Volume per atom of VCl3 (R-3) as a function of pressure

The aim is to find the pressure at which the volume per atom of VCl3 (R-3) reaches 18.66 Å³, within 0.20 Å³. This is determined by calculations with PBE+D3(BJ) in VASP. Runs are restricted to the settings 0, 2, 4 and 6 GPa.

The search begins at 2 GPa, where the result is 20.30 Å³. At this stage the result was too high. It is known that pressure lowers the volume per atom. Accordingly, the search moved to 4 GPa, where the calculated value was 19.31 Å³. Drawing a straight line through the two latest results gives about 5.3 GPa for the target. The run is made at 6 GPa, the nearest available setting, and yields 18.58 Å³. This result lies within the tolerance, and the search ended.

The table below lists each run in the sequence in which it was performed.

```
pressure (GPa),volume per atom (Å³)
2,20.30
4,19.31
6,18.58
```